Exercise: at which pressure does the lattice parameter a of MgZrF6 (Fm-3m) reach 7.61 Å, within 0.02 Å? We answer this with calculations using PBE in VASP 6.6.1. The allowed settings are 0, 5, 10 and 20 GPa. We cannot run a calculation at any other setting.

The first run is at 0 GPa. It gives 8.06 Å. We have a value that is too high. It is known that pressure usually shortens the lattice parameters. This points to 10 GPa as the next setting. That run gives 7.78 Å. By a linear estimate, the target is reached at about 16.1 GPa. We take 20 GPa, the nearest setting. The run gives 7.60 Å. This is within the tolerance, so the search ends.